The target is a mean nearest-neighbour distance of 2.8630 Å for RbKDy2S4 (C2/m), with an accepted deviation of 0.0020 Å. The required biaxial strain in the (001) plane is found from a series of SevenNet-0 calculations in SevenNet. No setting other than -3, -2, -1 and 0 % can be used in a run.

A first calculation at −3 % yields 2.8447 Å.
So far the result is too low. It is known that stretching a crystal usually moves its atoms apart. The search is therefore moved to −2 %, and 2.8619 Å is obtained.
This result is accepted as within the tolerance, and the search is concluded.